Objective: find the pressure at which the maximum zone-centre phonon frequency without LO shift of ScS (rock salt) reaches 352 cm⁻¹ within 2 cm⁻¹. Each run is an LDA calculation in CP2K 2026.2. Runs are available only at the following settings: 0, 2, 4 and 8 GPa.

The initial calculation at 0 GPa yields 342 cm⁻¹. The initial run, at the outermost available setting, gave a value that is too low. One side of the range is left. 2 GPa is tried next and yields 352 cm⁻¹. The search is terminated: the tolerance is satisfied after two runs.